Here is the question. At which pressure does the lattice parameter c of CdS (wurtzite) reach 6.7183 Å, within 0.0100 Å? We answer it with Stillinger-Weber calculations in LAMMPS. Nothing between the listed points is computed. The available settings are 0, 1.5, 3, 4.5 and 6 GPa.

We start at 0 GPa. The result is 6.7377 Å. The value came out too high. What we know is that pressure usually shortens the lattice parameters. So 3 GPa is the sensible next step. It gives 6.6350 Å.

Between 0 GPa and 3 GPa the value crosses the target. We try 1.5 GPa in that range and get 6.6845 Å. Look at 0 GPa and 1.5 GPa, which sit next to each other. The target 6.7183 Å falls between their results. But neither one is close enough. Of the two, 0 GPa comes closest, at 6.7377 Å. Drawing a line between them, we would hit the target near 0.5 GPa.